At which biaxial strain in the (0001) plane does the volume per atom of Hf2Ti3N5 (R-3m) reach 10.533 Å³, within 0.010 Å³? Calculations with CHGNet 0.3.0 in the chgnet package answer this. Runs are available only at -1, 0, +1 and +2 %.

At 0 %, the starting value is 10.454 Å³. So far the result is too low, and stretching a crystal usually gives it more volume. The search therefore moves to +1 %, with 10.526 Å³. This lies close enough to the target of 10.533 Å³, and the search is complete after two runs.